## Finding the biaxial strain in the (11-20) plane that gives Zr2TlC (P6_3/mmc) a chosen volume per atom

For Zr2TlC (P6_3/mmc), the question is which biaxial strain in the (11-20) plane gives a volume per atom of 18.804 Å³ within 0.080 Å³. It is answered with PBEsol calculations, run in GPAW 26.7.0. Runs are possible at -3, -1.5, 0, +1.5 and +3 %, and not at any setting in between.

At 0 %, the first run yields 17.957 Å³. Here the value is too low, and stretching a crystal usually gives it more volume. This points to +1.5 % as the next setting, which yields 18.369 Å³. A straight line through the last two runs reaches the target at about +3.1 %. The nearest available setting is +3 %, which gives 18.798 Å³. This is close enough to the target to fall within the tolerance, and the search finishes with three runs.